The task: find one of 9 single layers whose electron affinity is 4.17 eV, within 0.02 eV. We calculate candidates one by one with r2SCAN in VASP 6.6.1. rev-vdW-DF2 provides the relaxed structures. The calculations here start from them. We already know the band gap of every candidate from earlier calculations. Here they are.

| candidate | band gap (eV) |
|---|---|
| PbCl2 | 3.55 |
| Si3H | 1.11 |
| BP | 1.11 |
| SnSb2Te4 | 0.83 |
| WS2 | 2.01 |
| BN | 5.25 |
| LiH2NO3 | 2.91 |
| Sc2Ge2S5 | 1.21 |
| BAs | 1.00 |

Among single layers, a larger band gap mostly goes with a smaller electron affinity, as earlier results show. This guides our next pick. LiH2NO3 goes first. It gives 3.63 eV. The value falls short. We choose WS2, whose band gap of 2.01 eV is smaller. The calculation yields 3.87 eV. Fit a straight line to the last two results. The target sits at a band gap of about 0.89 eV. SnSb2Te4, with 0.83 eV, is the best match left and yields 4.16 eV. This crystal fits the target of 4.17 eV. We end the search here.